The task: find the biaxial strain in the (110) plane at which AlInB2Sb4 (P-4m2) has a mean nearest-neighbour distance of 2.4532 Å, within 0.0010 Å. We calculate with PET-OMat-S in UPET. The answer has to come from a fixed set of settings, because runs are possible only at -2, -1, 0, +1 and +2 %.

We begin at 0 %, which gives 2.4672 Å. So far the result is too high. We know that stretching a crystal usually moves its atoms apart. This points us to -2 %, and the run there gives 2.4528 Å. With this value inside the tolerance, the search is complete after two runs.